**A worked search: matching a target formation energy among crystals of space group Pm**

Using PBE+D3(BJ) in Quantum ESPRESSO 7.5, we calculate the formation energy of one candidate at a time, looking among 11 crystals of space group Pm for one that gives -0.8627 eV/atom within 0.0200 eV/atom.

Here is the volume per atom for each candidate, as found in earlier calculations.

```
candidate      volume per atom (Å³)
AlInTeSe                      29.51
BiSb3Te6                      31.87
Bi2Sb2Te3Se3                  29.86
In4Se3S                       28.43
AlGaIn2Te2Se2                 29.50
InBiSb6Te12                   31.49
Bi3SbTe6                      32.98
Al3B5N8                        9.74
Al4Se3S                       23.76
Bi4S4I3Cl                     28.80
Ga4Se3S                       23.64
```

Earlier results for crystals of space group Pm show that those with a larger volume per atom mostly have a higher formation energy. We can use this to guide our choice. Our first calculation is for Bi4S4I3Cl, with a result of -0.6779 eV/atom. The result is above the target. Following the rule of thumb, we move to a smaller volume per atom and choose Ga4Se3S (23.64 Å³), which gives -0.5967 eV/atom. The rule of thumb did not hold for Ga4Se3S, whose result moved away from the target. Other things besides the volume per atom play a role, so the search goes on. We are above the target, so we go to Al3B5N8, whose volume per atom of 9.74 Å³ is smaller. This gives -0.8549 eV/atom. This crystal matches the target closely enough, and the search is complete.